The question to be answered is at which strain along [1-100] under uniaxial stress the minimum direct gap of WS2 (P6_3/mmc) reaches 2.04 eV, within 0.02 eV. It is answered by calculations with GFN1-xTB in tblite. The settings at which a calculation may be performed are restricted to 0, +1.5, +3 and +4.5 %.

A first run is made at 0 %, and a value of 2.15 eV is obtained. The value from the first run, made at a limiting setting, is too high. The search is thus confined to one side, and +3 % is tried next, giving 1.94 eV. From a linear estimate based on the last two results, the target should be reached near +1.6 %. The run is therefore made at +1.5 %, the closest setting available, and 2.05 eV is obtained. The result agrees with the target within the tolerance, so the search is stopped after three runs.